At what thickness of a film with (110) faces is the minimum direct gap of CdTe (zinc blende) 1.43 eV, to within 0.02 eV? We find out with PBEsol calculations in GPAW. Runs are possible only at 7, 9.3, 11.6 and 13.9 Å.

The first run, at 13.9 Å, gives 1.22 eV.

The first run uses the setting at one end of the range and gives a value that is too low. Only settings on one side remain, so 9.3 Å comes next. It gives 1.44 eV.

That is within the tolerance. The search ends after two runs.